# Tuning the band gap of Hf4Zn3SnO12 (Im-3) by varying the strain along [110] under uniaxial stress

At which strain along [110] under uniaxial stress does the band gap of Hf4Zn3SnO12 (Im-3) come to 3.460 eV, within 0.010 eV? We answered this with PBEsol calculations in VASP. Only 0, +0.8, +1.6 and +2.4 % are available as settings for the runs.

Starting at 0 %, we obtain 3.533 eV. An extreme setting was tried first. It gave a value that was too high, which left settings on one side only. The second run, with +0.8 %, gave 3.486 eV. A straight line through the last two runs reaches the target at about +1.24 %. The nearest available setting is +1.6 %, which gives 3.436 eV. The target of 3.460 eV lies between the results for +0.8 % and +1.6 %. These settings are neighbours. Neither result is within the tolerance, so the search ends without a match. The closest result, 3.436 eV, came from +1.6 %. Interpolating linearly between the two gives about +1.22 %.

The table below lists all runs in the order in which they were made.

```
strain (%)	band gap (eV)
0	3.533
0.8	3.486
1.6	3.436
```